We have 10 crystals of space group I-42m and want one with a formation energy of -0.90 eV/atom, within 0.04 eV/atom. The formation energy is calculated for one candidate at a time, with HSE06 using VASP.

We start from the mean atomic mass, which is known for all candidates. It is listed here:

| candidate | mean atomic mass (u) |
|---|---|
| Zn2AlAgS4 | 49.23 |
| Mg2InCuS4 | 44.40 |
| ZrSn3O8 | 47.95 |
| NaAlCd2Te4 | 98.15 |
| InCd2AgSe4 | 95.42 |
| Al4CSN2 | 22.50 |
| In4GeP2Te | 90.18 |
| LiMg2GaS4 | 31.69 |
| Ga2CdPbAs4 | 94.84 |
| LiInCd2Se4 | 82.81 |

For crystals of space group I-42m, a higher mean atomic mass has mostly gone together with a higher formation energy in earlier results. We use this to decide which candidate to try. The first candidate is NaAlCd2Te4, with a formation energy of -0.69 eV/atom. This is above the target. A lower mean atomic mass should help. In4GeP2Te has a mean atomic mass of 90.18 u, and its result is -0.24 eV/atom. With In4GeP2Te, the value moved away from the target rather than towards it. The mean atomic mass alone does not decide the outcome, so the search goes on. Since the value is above the target, a crystal with a lower mean atomic mass comes next. Zn2AlAgS4, whose mean atomic mass is 49.23 u, yields -0.91 eV/atom. This matches the target within the tolerance, so this crystal is the one we were looking for.